## Finding the biaxial strain in the (001) plane that gives Sc2GeTe2Se2 (I-4m2) the wanted minimum direct gap

This section looks for the biaxial strain in the (001) plane that brings the minimum direct gap of Sc2GeTe2Se2 (I-4m2) to 0.78 eV within 0.01 eV. Each run is an r2SCAN calculation in VASP. The settings we are able to run are -3.6, -2.4, -1.2 and 0 %, and no others.

The first setting is 0 %, which gives 0.82 eV.

The first run used the setting at one end of the range, and its result was already too high. That leaves only the settings on one side, so the next run uses -1.2 %, which gives 0.78 eV. This value is close enough to the target, and we stop after two runs.